**Search over the pressure for a desired density of NiSi (Pnma)**

We want to find the pressure at which NiSi (Pnma) has a density of 6.16 g/cm³, allowing a tolerance of 0.01 g/cm³. The calculations use PET-OMAD-S in UPET. The calculations are restricted to the following settings: 0, 2, 4 and 8 GPa.

Starting at 0 GPa, we obtain 6.09 g/cm³.

Because pressure raises the density, a result that is too low tells us which side of the range to try next. We therefore choose 4 GPa and obtain 6.23 g/cm³.

A straight line through the last two runs reaches the target at about 2.0 GPa. The nearest available setting is 2 GPa, which gives 6.16 g/cm³.

Since this matches the target of 6.16 g/cm³ within the tolerance, no further runs are needed.